Which of 11 films that contain selenium has an ionisation energy of 5.607 eV within 0.040 eV? The ionisation energy is calculated with PBE in PySCF 2.15.1, one candidate at a time. The calculations use structures previously relaxed with PBEsol. Earlier calculations give the following values of band gap for the candidates.

<table>
<tr><th>candidate</th><th>crystal structure</th><th>film</th><th>band gap (eV)</th></tr>
<tr><td>RuSe2(001)</td><td>Pa-3</td><td>11.9 Å</td><td>0.472</td></tr>
<tr><td>HgCdSe2(11-20)</td><td>P3m1</td><td>8.7 Å</td><td>1.242</td></tr>
<tr><td>Zn3TeSe2(10-10)</td><td>–</td><td>10 Å, Te at the surface</td><td>1.220</td></tr>
<tr><td>ZnSe(110)</td><td>zinc blende</td><td>8.0 Å</td><td>2.052</td></tr>
<tr><td>PbSe(110)</td><td>rock salt</td><td>13.1 Å</td><td>0.800</td></tr>
<tr><td>ZnCdHgSe3(11-20)</td><td>P3m1</td><td>6.3 Å</td><td>1.339</td></tr>
<tr><td>Cd3Te2Se(10-10)</td><td>–</td><td>12 Å, Se at the surface</td><td>1.287</td></tr>
<tr><td>Ag2Se(010)</td><td>Cmcm</td><td>15.5 Å</td><td>0.770</td></tr>
<tr><td>Pb2SeS(100)</td><td>Pmn2_1</td><td>8.6 Å</td><td>1.013</td></tr>
<tr><td>Pb3TeSe2(110)</td><td>I4/mmm</td><td>9.3 Å</td><td>0.620</td></tr>
<tr><td>SnPbSe2(11-20)</td><td>R-3m</td><td>8.5 Å</td><td>0.825</td></tr>
</table>

Previous results for films that contain selenium link a larger band gap mostly to a higher ionisation energy, and the choice is based on this. For the first candidate, Ag2Se(010), the ionisation energy is 5.125 eV. The value falls short of the target, so Zn3TeSe2(10-10), with a larger band gap of 1.220 eV, comes next and gives 4.750 eV. Zn3TeSe2(10-10) moved away from the target despite the rule of thumb, showing that the band gap does not decide alone. The search continues. Being too low, the result calls for a larger band gap. ZnSe(110), with 2.052 eV, gives 5.584 eV. The search therefore ends here, with this crystal as the one sought.